Selecting a crystal by electron affinity from films with (010) faces that contain antimony

We search 8 films with (010) faces that contain antimony for an electron affinity of 3.954 eV, within 0.010 eV, running LAK in VASP 6.6.1 on a single candidate at each step. Before these calculations, we relax all crystal structures with PBEsol. From earlier calculations, the band gap of every candidate is already known:

```
candidate        crystal structure                     film  band gap (eV)
Ge2Sb2Te5(010)                  Cm                    6.0 Å           0.40
Al2GaInSb4(010)                 Cm                   11.0 Å           0.87
AlIn2Sb2P(010)                Imm2                   11.0 Å           0.64
Ga2InSb2P(010)                Imm2                    8.6 Å           0.45
Al2GaSbP2(010)                   –  12 Å, Sb at the surface           0.52
AlGa2Sb2As(010)               Imm2                    8.5 Å           0.99
BiSbTe2Se(010)                  Cm                    4.2 Å           1.50
AlGa2SbAs2(010)               Imm2                    6.2 Å           0.25
```

The search draws on earlier results for films with (010) faces that contain antimony, which show that a larger band gap mostly comes with a smaller electron affinity.

We start with BiSbTe2Se(010), which gives 3.429 eV. Too low, so we turn to AlGa2Sb2As(010), whose band gap of 0.99 eV is smaller. It gives 3.856 eV. A linear estimate from the last two results points to a band gap near 0.87 eV. The closest remaining candidate is Al2GaInSb4(010), at 0.87 eV, and it yields 3.957 eV. With this result, the crystal matches the target, and the search finishes.